Finding the strain along [111] under uniaxial stress that gives TiAlMo6 (Pm-3) a chosen mean nearest-neighbour distance

We seek the strain along [111] under uniaxial stress at which TiAlMo6 (Pm-3) has a mean nearest-neighbour distance of 2.557 Å, to within 0.002 Å. The answer comes from PET-OMat-S calculations run in UPET 0.3.1. The accessible settings are limited to -3, -1.5, 0, +1.5 and +3 %.

At -3 %, the first calculation gives 2.547 Å. So far the value is too low. The relevant fact is that stretching a crystal usually moves its atoms apart. Accordingly, 0 % is tried next. Its result is 2.562 Å.

Drawing a straight line through the two latest points places the target near -1.0 %. The run is made at -1.5 %, the nearest available setting, and gives 2.554 Å. Between -1.5 % and 0 % there is no further setting to try. The target of 2.557 Å lies between their results, yet both miss the tolerance. The nearer result, 2.554 Å, belongs to -1.5 %. A linear estimate puts the crossing at about -0.9 %.